The question is at which biaxial strain in the (100) plane the minimum direct gap of MgZnO2 (P-4m2) reaches 1.903 eV, within 0.010 eV. We answer it with RPBE calculations in Quantum ESPRESSO 7.5. The available runs are at -1.2, 0, +1.2 and +2.4 % only.

The first run, at 0 %, gives 1.985 eV.

Too high, and with a single point the direction is unclear. A second run at +1.2 % gives 1.897 eV. The result matches 1.903 eV within the tolerance, which ends the search after two runs.